This section follows a search for the biaxial strain in the (110) plane at which the in-plane stress of CsAu (CsCl type) equals -0.862 GPa within 0.080 GPa, using PBEsol in Quantum ESPRESSO. Runs exist for -2.4, -1.2, +1.2 and +2.4 % and for no other settings, so the question has to be answered on this grid.

A first calculation at +1.2 % yields 0.305 GPa.

Our current result is too high. We know from physics that more stretching needs more tensile stress. This points to -2.4 % as the next setting, and the calculation gives -0.916 GPa.

This result is close enough to the target of -0.862 GPa, and the search stops after two runs.

By interpolation between the runs, exactly -0.862 GPa corresponds to about -2.24 %.